A search among crystals of space group Fmm2 that contain nitrogen for a given density

This search looks among 11 crystals of space group Fmm2 that contain nitrogen for one with a density of 14.5 g/cm³, within 0.5 g/cm³. Candidates are calculated one by one with PET-MAD-S 1.6 in UPET. The mean atomic mass is known for all candidates. It is listed below.

| candidate | mean atomic mass (u) |
|---|---|
| TaNb7N8 | 59.0 |
| WMo3N4 | 66.0 |
| Ta4C3N | 96.7 |
| Ta2W2CN3 | 98.0 |
| Zr4TaNbMo2N8 | 58.9 |
| K2Na2Pb2P3N | 64.6 |
| Al2Ga2P3N | 37.5 |
| Ta4CN3 | 97.2 |
| Al2GaBN4 | 23.8 |
| Sc6GaInN8 | 35.4 |
| W8SiCN6 | 99.7 |

Earlier results for crystals of space group Fmm2 that contain nitrogen show a trend. Those with a higher mean atomic mass mostly have a higher density. We use this to guide the choice. W8SiCN6 is the first candidate. It gives 15.3 g/cm³. Since the value is too high, we move to a lower mean atomic mass. The candidate is Ta4C3N (96.7 u), which gives 14.2 g/cm³. This is the crystal we were looking for. No more candidates are needed.